Using PBEsol in GPAW 26.7.0, we search for the biaxial strain in the (0001) plane at which the in-plane stress of ScInO3 (R-3) equals -1.63 GPa within 0.30 GPa. In this exercise, calculations are limited to -1, -0.5, +0.5 and +1 %.

The first run, at +0.5 %, gives 1.66 GPa. So far the value is too high. Since more stretching needs more tensile stress, the next run uses -1 %, which gives -3.44 GPa. Fitting a straight line through the last two runs gives about -0.47 % for the target. The next run is therefore at -0.5 %, the nearest available setting, and gives -1.70 GPa. This lies within the tolerance of the target, so no further runs are needed.